Finding the share of Ga replaced by Al at which GaN (zinc blende) reaches a target Poisson's ratio

To find the share of Ga replaced by Al that brings the Poisson's ratio of GaN (zinc blende) to 0.2611 (tolerance 0.0005), we ran a series of PBEsol calculations in VASP. Only the settings 0, 25, 50, 75 and 100 % are accessible in the present set of runs.

We started at 100 %, which gives 0.2527. 50 % was tried next, because the first run, made at the end of the range of settings, gave a value that was too low and left candidates on one side only. It gave 0.2591.

From a straight line through the two most recent points, the target lies at roughly 34 %. At 25 %, the closest setting available, we obtain 0.2609. This lies within the tolerance, and the search for 0.2611 ended after three runs.